A target band gap among crystals of two elements

Using VASP with mTASK, the workflow calculates the band gap of 11 crystals of two elements one by one until it finds a value of 1.7 eV, within 0.2 eV. Structural relaxation was carried out earlier with r2SCAN+rVV10, and the relaxed structures served as input for these calculations.

Already known for every candidate, the mean atomic mass is given in the following table.

| candidate | mean atomic mass (u) |
|---|---|
| MoTe2 (P6_3/mmc) | 117 |
| SnS (Pnma) | 75 |
| BN (P6_3/mmc) | 12 |
| AlS (R-3m) | 30 |
| GaS (R-3m) | 51 |
| CO2 (rutile) | 15 |
| MoTe2 (CdI2 type) | 117 |
| BS (R-3m) | 21 |
| SnSe (Pnma) | 99 |
| BN (R3m) | 12 |
| GaN (P-6m2) | 42 |

The choice is guided by earlier results for crystals of two elements, where the band gap is mostly smaller when the mean atomic mass is higher.

For GaS, the first crystal calculated, the band gap is 2.9 eV.

This is too high, so the next candidate should have a higher mean atomic mass. The choice is SnSe, whose mean atomic mass is 99 u, and it gives 1.4 eV.

Since the result lies below the target, a crystal with a lower mean atomic mass is taken next: SnS, at 75 u, which gives 1.6 eV.

This crystal is therefore the one the search was looking for, and the search ends after three runs.